Finding the strain along [100] under uniaxial stress that gives Sr2NbRuO6 (P4/mmm) the wanted volume per atom

Goal: find the strain along [100] under uniaxial stress at which Sr2NbRuO6 (P4/mmm) has a volume per atom of 12.717 Å³, give or take 0.010 Å³. Method: PBE in VASP 6.6.1. For this check, the available settings are -4.5, -3, -1.5 and 0 %, so the answer has to come from one of those.

The first calculation, at 0 %, gives 12.968 Å³. Stretching a crystal usually gives it more volume. Given that the value is too high, -3 % is the sensible next setting, and it gives 12.780 Å³. Drawing a straight line through the last two results puts the target near -4.0 %. I ran the nearest setting, -4.5 %, and got 12.717 Å³. That is within the tolerance, so the search stops here.